Matching a wanted longitudinal speed of sound within crystals that contain aluminium

Which of 13 crystals that contain aluminium has a longitudinal speed of sound of 6.5 km/s, within 0.1 km/s? The longitudinal speed of sound is computed one candidate at a time with r2SCAN+D3(BJ) in VASP 6.6.1.

The table gives the mean atomic mass, known beforehand for all candidates.

```
candidate,structure,mean atomic mass (u)
Al4Ga2Sb3P3,Pm,58.80
AlGaIn2N4,P-42m,47.80
Al4Ga2Sb3As2P,Pm,66.12
Al4Ga2Sb3As3,Pm,69.79
Al3GaSb2As2,Amm2,68.00
AlSb,Pa-3,74.37
AlGaIn2Sb4,Pmm2,101.67
Al3InSb2As2,Amm2,73.64
AlGaInAs3,P3m1,72.72
InAlSb2,P3m1,96.33
AlGaIn2As4,Pmm2,78.25
AlSb,zinc blende,74.37
Al2Au,antifluorite,83.64
```

For crystals that contain aluminium, previous calculations show mean atomic mass and longitudinal speed of sound mostly moving in opposite directions: a higher mean atomic mass, a lower longitudinal speed of sound. The choice follows from that.

First up: Al3GaSb2As2, giving 5.2 km/s.

Fell short. Next, AlGaIn2N4, whose mean atomic mass is lower at 47.80 u, gives 6.8 km/s.

Since the value is too high, the next candidate is Al4Ga2Sb3P3, whose mean atomic mass is higher (58.80 u). Result: 5.6 km/s.

Result: nothing found. To reach 6.5 km/s, the crystal would need a mean atomic mass in the range 47.80 u to 58.80 u, judging by the runs so far and the search rule. None of the candidates not yet tried lies there. The closest was AlGaIn2N4, with 6.8 km/s.